At which pressure does the density of Al2Ga3Sb5 (R3m) reach 4.97 g/cm³, within 0.03 g/cm³? Calculations with PBE in VASP answer this. Values are available at 0, 1.5, 3 and 6 GPa. Other settings have no entries.

At 3 GPa, the first run gives 5.09 g/cm³. The last value was too high. It is known that pressure raises the density. The next run therefore uses 1.5 GPa, and the result is 4.96 g/cm³. This is close enough to 4.97 g/cm³. The search is complete. By interpolation between the runs, the value 4.97 g/cm³ lies at about 1.62 GPa.